Among 9 crystals of space group Cm, one with a minimum direct gap of 1.75 eV, within 0.03 eV, is sought. Candidates are calculated one at a time with r2SCAN+D3(BJ) in VASP.

Earlier calculations give the following values of volume per atom for the candidates:

```
candidate    volume per atom (Å³)
W2SeS3                     18.635
Bi3SbTe4S2                 31.299
ScB7N8                      9.353
InB4As2N3                  13.875
Al8Te2Se3S3                25.296
Ga6Se5S                    23.995
In8Te2Se3S3                30.045
Ga8Te2Se3S3                24.916
Ga2In4TeSe5                28.838
```

Among crystals of space group Cm, those with a larger volume per atom have mostly had a smaller minimum direct gap in earlier results, and the choice of candidates follows this.

The search starts with Ga6Se5S, whose minimum direct gap comes out as 1.53 eV. This is too low, so a crystal with a smaller volume per atom comes next: W2SeS3, with 18.635 Å³. It gives 1.74 eV. With the result inside the tolerance of the target, this crystal is the one sought. The search took two runs.